Searching crystals of two elements for a target longitudinal speed of sound

Which of 8 crystals of two elements has a longitudinal speed of sound of 4.03 km/s, to within 0.04 km/s? Calculations with PET-OMat-S in UPET, one candidate at a time, answer this.

Earlier calculations give the following mean nearest-neighbour distances for the candidates.

```
candidate          mean nearest-neighbour distance (Å)
TaRe2 (CdI2 type)                                2.725
Mg2Pt (P6_222)                                   2.746
YHg (R-3m)                                       3.169
HfCo (CsCl type)                                 2.735
GeSe (rock salt)                                 2.835
NbW (CsCl type)                                  2.812
WN2 (P-6m2)                                      1.649
Cd6Mo (Fm-3m)                                    3.014
```

For crystals of two elements, previous results suggest that the longitudinal speed of sound is usually lower when the mean nearest-neighbour distance is larger. This steers the search.

1. We start with WN2, which gives 7.24 km/s.
2. The result is too high. Choosing a larger mean nearest-neighbour distance, we take GeSe, whose mean nearest-neighbour distance is 2.835 Å, and get 4.05 km/s.

That matches the target of 4.03 km/s, and the search stops after two runs.